Finding the biaxial strain in the (001) plane that gives Ba2ZrTiO6 (P4/mmm) the wanted volume per atom

This search concerns Ba2ZrTiO6 (P4/mmm). We want the biaxial strain in the (001) plane at which its volume per atom is 14.11 Å³, within 0.02 Å³. All runs use MACE-MPA-0 in MACE. Pick the setting from this list: -2.25, -1.5, -0.75 and 0 %. Other values cannot be run.

At 0 %, the first run gives 14.24 Å³. The value so far is too high. Since stretching a crystal usually gives it more volume, we move to -0.75 %. It gives 14.10 Å³. This is close enough to 14.11 Å³. We stop after two runs.